The question was what pressure brings the band gap of LaScO3 (P3m1) to 3.631 eV, give or take 0.008 eV. I searched for the answer with PBE in VASP 6.6.1. I can't choose the setting freely. The runs can be done at 0, 2, 4 and 8 GPa and at no other values.

I started at 2 GPa and got 3.524 eV. That is too low, and from one run I couldn't tell which way to go, so I tried 0 GPa next. It gave 3.474 eV. A linear estimate from the two latest runs gives about 6.3 GPa. The nearest available setting is 8 GPa, and there the result was 3.632 eV. With 3.632 eV at 8 GPa, the target of 3.631 eV is met. Altogether that was three runs.